At what biaxial strain in the (010) plane does the volume per atom of BaTiO3 (Amm2) reach 12.56 Å³, within 0.03 Å³? Calculations with PBEsol in VASP answer this. Calculations can be done for -1.5, -0.75, 0, +0.75 and +1.5 % and for no other setting.

The first setting tried is 0 %. It yields 12.68 Å³. So far the result is too high. We know that stretching a crystal usually gives it more volume. That points to -0.75 %, which gives 12.54 Å³. Close enough to the target of 12.56 Å³. The search ends after two runs.